For HfSn3O8 (Cmmm), the band gap depends on the biaxial strain in the (001) plane. This search finds the biaxial strain in the (001) plane that gives a band gap of 3.47 eV, within 0.01 eV. The calculations are done with mBJ in VASP. The structures used here come from a prior relaxation with PBE. Only the settings -1.5, -1, -0.5 and 0 % are available for runs.

A first calculation is made at 0 %. It returns 3.37 eV. With -1 %, the second run gives 3.48 eV. It is chosen because the first run, made at the end of the range, gave a value that is too low. Only one side of the range was left to search. This value lies within the tolerance. The search is complete after two runs.